## The pressure at which LiZnAs (half-Heusler) reaches the target isotopically pure lattice thermal conductivity at 300 K

The task is to determine the pressure that brings the isotopically pure lattice thermal conductivity at 300 K of LiZnAs (half-Heusler) to 18.14 W/(m K) ± 0.70 W/(m K), by calculations with PBEsol in VASP. Only the settings 0, 4, 8, 12 and 16 GPa can be computed.

The search begins at 0 GPa, which gives 6.69 W/(m K). A value too low at the extreme setting leaves settings on one side only. Of these, 8 GPa comes next. Its result is 14.63 W/(m K). The last two runs, joined by a straight line, meet the target near 11.5 GPa. Of the available settings, 12 GPa is closest. It gives 18.37 W/(m K). This is within the tolerance, and the search ends.